# A target band gap among crystals that contain indium

The question is which of 8 crystals that contain indium has a band gap of 1.2 eV, to within 0.1 eV. Candidates are calculated one after the other with HSE06+D3(BJ) in VASP. The crystal structures were relaxed beforehand with r2SCAN+D3(BJ). For each candidate the mean atomic mass is known in advance, as listed below.

| candidate | mean atomic mass (u) |
|---|---|
| InSe (R3m) | 96.9 |
| InSe (C2/m) | 96.9 |
| InTe (R3m) | 121.2 |
| Ga2In4Se9 (C2/m) | 87.3 |
| InS (R3m) | 73.4 |
| Al3InSe4 (Cm) | 64.0 |
| AlIn7Te8 (Cm) | 115.7 |
| InBi3Se6 (R-3m) | 121.6 |

Earlier results for crystals that contain indium show that the mean atomic mass and the band gap mostly move in opposite directions. This trend guides the choice of candidates.

First, Al3InSe4 is examined. Its band gap is 1.9 eV. Too high a value calls for a higher mean atomic mass. The candidate InSe (R3m), with 96.9 u, is calculated next and gives 1.2 eV. This crystal meets the target of 1.2 eV within the tolerance. Two runs were needed in total.